We want to find the biaxial strain in the (100) plane that brings the volume per atom of TaNbAs2 (Imm2) to 17.666 Å³, give or take 0.020 Å³, using r2SCAN in GPAW. Runs can be done at 0, +0.8, +1.6 and +2.4 %, but not at any setting in between or beyond.

The search begins at 0 %, with a result of 17.492 Å³. The value we have is too low, and we know that stretching a crystal usually gives it more volume. That points us to +1.6 %. This run gives 17.808 Å³.

From a straight line through the two latest results, the target should be reached at about +0.88 %. Running at +0.8 %, the nearest option, gives 17.652 Å³. That falls close enough to 17.666 Å³, and the search is done.

Here is the full list of runs, kept in the order in which we made them.

| strain (%) | volume per atom (Å³) |
|---|---|
| 0 | 17.492 |
| 1.6 | 17.808 |
| 0.8 | 17.652 |